**Finding the biaxial strain in its plane at which GeSb2Te2Se2 (single layer) reaches a target minimum direct gap**

Calculations with PBEsol in VASP 6.6.1 are used to find the biaxial strain in its plane at which the minimum direct gap of GeSb2Te2Se2 (single layer) equals 0.62 eV to within 0.01 eV. Only the settings -1.5, -0.75, 0, +0.75 and +1.5 % were available for the runs.

A first run is made at +0.75 % and gives 0.56 eV.

One run does not reveal in which direction a higher value lies, so a second run is made at +1.5 %. The result is 0.51 eV.

A straight line through the last two runs reaches the target at about -0.15 %. The nearest available setting is 0 %, and it gives 0.60 eV.

Still short of the target after a step in the right direction, the search goes on to -0.75 %. The result is 0.66 eV.

Between the neighbouring settings -0.75 % and 0 %, the results bracket the target of 0.62 eV without either falling inside the tolerance. The search therefore finds no suitable setting. Closest is 0 %, which gives 0.60 eV, and a straight line between the two results meets the target at about -0.25 %.